We search 12 crystals that contain silicon for one with a band gap of 1.812 eV within 0.080 eV, calculating the band gap with PBE in ABINIT for one candidate at a time. We collect the mean nearest-neighbour distance of the candidates, taken from earlier calculations, in the following table.

```
candidate   structure  mean nearest-neighbour distance (Å)
SnSiO4           Cmmm                               1.8519
MgSc2Si2         P4mm                               2.6069
BaSi2       CdI2 type                               2.7390
Ti2Si3C5         P3m1                               1.9316
SiGe2            P3m1                               2.4261
MgSiAs2          P3m1                               2.4049
Si3SnC4         P-43m                               1.9511
BaSi2            Pnma                               2.7480
Ti2Pt2SiGe      P-4m2                               2.5654
SnSiO4         C222_1                               1.6920
Ti2Si2SN4O         Cm                               1.7965
SrSc2Si2         P4mm                               2.7437
```

The choice follows a trend from earlier results for crystals that contain silicon: those with a larger mean nearest-neighbour distance mostly show a smaller band gap. A first calculation for Ti2Pt2SiGe gives 0.872 eV. Since the result is too low, the next candidate has a smaller mean nearest-neighbour distance. For Si3SnC4 (1.9511 Å), we obtain 1.762 eV. This meets the target: Si3SnC4 gives 1.762 eV, and the search takes two runs.